This part of the data set asks at which thickness of a film with (11-20) faces the mean nearest-neighbour distance of SiC2 (P-3m1) reaches 1.5893 Å, within 0.0020 Å. The answer comes from calculations with PET-MAD-S 1.6 in UPET 0.3.1. The data set contains runs for 4.4, 5.8, 7.3 and 8.7 Å, and for no other settings.

The first setting tried is 5.8 Å, and the result is 1.5698 Å. That is too low, but one result alone does not tell which way to move. So the next run is at 8.7 Å, which gives 1.5969 Å. The target lies between the results at 5.8 Å and 8.7 Å, so the next run is at 7.3 Å, between the two. It gives 1.5883 Å. The result is within the tolerance, so the search stops here.